Calculations with r2SCAN+rVV10 in the unnamed plane-wave code are used to find the biaxial strain in the (001) plane at which Si3N4 (I-43d) has a minimum direct gap of 4.83 eV, to within 0.01 eV. The choice is limited to 0, +1, +2 and +3 %, because runs were possible only at these settings.

At 0 %, the first calculation gives 4.89 eV. With the first run at the limit of the range and its value too high, only the settings on the far side were left to try. +1 % came next and gave 4.83 eV. This meets the target within the tolerance, which ended the search.